The task for NbRh3 (Cu3Au type) is to find the biaxial strain in the (111) plane that brings its volume per atom to 14.23 Å³, within 0.03 Å³, using r2SCAN calculations in the unnamed code. We can run at -3, -2, -1 and 0 %, with nothing in between.

At -2 %, the first calculation returns 14.03 Å³.

Result too low at this point. It is known that stretching a crystal usually gives it more volume. Following that, 0 % was tried and gave 14.45 Å³.

Fitting a straight line to the last pair of runs points to about -1.0 %. At -1 %, the nearest setting on offer, the result is 14.24 Å³.

This meets the tolerance. Search finished.